In this exercise we ask at which biaxial strain in the (001) plane the density of ZrHf3Ti2N6 (C2/m) reaches 10.005 g/cm³, within 0.020 g/cm³. We answer it with r2SCAN calculations in the unnamed code. For this exercise, a calculation can be done at -1.6, -0.8, 0, +0.8 and +1.6 %, but not in between or beyond these values.

Our first try is at +1.6 %, and it comes out at 9.906 g/cm³. The current value is too low, and stretching a crystal usually lowers its density. Both together point to 0 % as the next setting. Running it gives 10.101 g/cm³.

Using a linear estimate through the last two points gives about +0.79 %. The nearest setting is +0.8 %, and there the value is 10.003 g/cm³. This meets the target of 10.005 g/cm³ within the tolerance, which took three runs in all.